The density of AlGa5P6 (Pm) as a function of biaxial strain in the (001) plane

The task is to find the biaxial strain in the (001) plane at which AlGa5P6 (Pm) has a density of 3.675 g/cm³, to within 0.020 g/cm³. Calculations with PBEsol, run in VASP 6.6.1, are used for this. For this question, the available settings are -3, -1.5, 0, +1.5 and +3 % only.

Starting at −3 %, the calculation gives 4.038 g/cm³. So far the value is too high. It is known that stretching a crystal usually lowers its density. The search therefore moves to −1.5 %, with the result 3.946 g/cm³. The last two results, joined by a straight line, meet the target at about +2.9 %. At +3 %, the available setting closest to this, the result is 3.684 g/cm³. This agrees with the target of 3.675 g/cm³ to within the tolerance, which ends the search after three runs.